ZnF2 (rutile): pressure for a specified band gap

Goal: a band gap of 3.41 eV for ZnF2 (rutile), within 0.01 eV, set by pressure. All runs are LDA calculations in CP2K 2026.2. Only the following settings are available for runs: 0, 3, 6, 9 and 12 GPa.

A first calculation at 0 GPa yields 3.31 eV. The opening run at the end of the available range fell short of the target. With one side excluded, 3 GPa is tried next. It gives 3.34 eV. A straight line through the last two runs reaches the target near 10.0 GPa. The nearest available setting, 9 GPa, gives 3.40 eV. This is close enough to 3.41 eV. The search is complete.